### Zr2Ga (I4/mcm): adjusting the share of Zr replaced by Hf to reach a set volume per atom

Problem: at which share of Zr replaced by Hf does the volume per atom of Zr2Ga (I4/mcm) reach 20.338 Å³, within 0.040 Å³? We answer this with r2SCAN calculations in VASP. Calculations are available only at the following settings: 0, 25, 50, 75 and 100 %.

A first calculation at 25 % returns 20.122 Å³. The value is too low, but one result does not show the direction. A second run at 75 % gives 19.691 Å³.

Reversing direction to 0 % gives 20.353 Å³. This is within the tolerance, so the search ends. By interpolation, the setting for exactly 20.338 Å³ is about 1.6 %.